# Adjusting the biaxial strain in the (0001) plane to obtain a chosen density for ThGa2 (P6/mmm)

The question addressed by these r2SCAN calculations in the unnamed plane-wave code is at which biaxial strain in the (0001) plane the density of ThGa2 (P6/mmm) equals 9.15 g/cm³, within a tolerance of 0.01 g/cm³. Runs can be performed at -1.5, -0.75, 0, +0.75 and +1.5 %, and at no settings in between.

Starting from +0.75 %, the first result is 9.20 g/cm³.

At this point the result is too high. It is known that stretching a crystal usually lowers its density. This points the search toward +1.5 %, where the value is 9.13 g/cm³.

Both neighbouring settings, +0.75 % and +1.5 %, miss the tolerance, although the target of 9.15 g/cm³ lies between their results. The search therefore reports +1.5 % as the closest, with 9.13 g/cm³. Interpolating linearly between the two results gives an estimate of about +1.29 %.